Tuning the pressure of PtP (zinc blende) through the volume per atom

We searched for the volume per atom that gave PtP (zinc blende) a pressure of 0.8 GPa, within 0.3 GPa. The calculations used r2SCAN in the unnamed plane-wave code. We could run the calculations at 18.102, 18.856, 18.857, 19.234 and 20.176 Å³ and at no other settings.

The first run was at 18.857 Å³. It gave 0.0 GPa.

We had a value that was too low. The physics was clear: a smaller volume means a higher pressure. So 18.856 Å³ came next. Its result was 0.8 GPa. The result was close enough to the target of 0.8 GPa. The search ended after two runs.